For Nb2AsP (Cm), the aim is to find the share of Nb replaced by Hf at which the distance to the site's neighbours comes to 2.609 Å, within 0.002 Å, using PBEsol calculations in VASP. Only the settings 0, 5.56, 8.33 and 16.67 % were available for the runs.

A first run is made at 0 % and gives 2.570 Å. Because the opening run already used the outermost setting and came out too low, the search could move in one direction only. The next run used 5.56 %, with the result 2.608 Å. This is within the tolerance, so the search ends here.